Among 12 crystals that contain osmium, the aim is to find one whose maximum zone-centre phonon frequency without LO shift is 246 cm⁻¹, within 20 cm⁻¹. Each candidate is calculated in turn with MACE-MPA-0 using MACE.

The mean atomic mass of each candidate is already known and is listed below:

| candidate | mean atomic mass (u) |
|---|---|
| Li2TaOsSe6 (R3) | 85.9 |
| Li2TaOsO6 (R3) | 48.1 |
| Ba2AlOsO6 (Fm-3m) | 58.8 |
| TiOsSb (P31m) | 120.0 |
| Sr2TiOsS6 (I4/m) | 60.6 |
| Li2PtOsO6 (R-3) | 49.5 |
| Ba2TaOsO6 (P4/mmm) | 74.2 |
| NbOsO4 (Cmmm) | 57.9 |
| Na2NbOsO6 (R-3) | 42.5 |
| LiOsSn2O6 (Fm-3m) | 53.1 |
| LiCuOs2O6 (R32) | 54.7 |
| GaOs2P (P2_1) | 120.3 |

Earlier results for crystals that contain osmium show that those with a higher mean atomic mass mostly have a lower maximum zone-centre phonon frequency without LO shift. This guides the choice of the next candidate.

1. The first candidate is LiOsSn2O6, with a maximum zone-centre phonon frequency without LO shift of 732 cm⁻¹.
2. Too high, so TiOsSb is tried next, with a higher mean atomic mass of 120.0 u. Its result is 241 cm⁻¹.

This is the crystal the search was looking for, found after two runs.